# Selecting from crystals that contain silicon by their densities

The task is to find, among 9 crystals that contain silicon, one whose density is 8.413 g/cm³ within 0.200 g/cm³. Candidates are calculated one by one with AM05, using SIESTA 5.4.2. For every candidate the mean atomic mass is known in advance. The values are given below.

| candidate | structure | mean atomic mass (u) |
|---|---|---|
| MoSiAs | P4/nmm | 66 |
| Ni2Pd2Si3Ge | Pm | 61 |
| TiSiC2 | P6_3mc | 25 |
| SiGe | zinc blende | 50 |
| Ta2Mo2Si7Ge | Imm2 | 69 |
| ZnSiN2 | P3m1 | 30 |
| Si6Ge3SnC4 | R3m | 40 |
| CoSi | P2_13 | 44 |
| HfSi2 | Fddd | 78 |

For crystals that contain silicon, earlier results link a higher mean atomic mass to a higher density in most cases. The choice of the next candidate follows this rule.

A first calculation, for TiSiC2, yields a density of 3.551 g/cm³. This is too low, so a crystal with a higher mean atomic mass comes next: MoSiAs, with 66 u. It gives 7.248 g/cm³. Since the value falls short of the target, the search moves to HfSi2, whose mean atomic mass of 78 u is higher. Its result is 8.313 g/cm³. Since this falls within the tolerance, the search is complete and this crystal is the answer.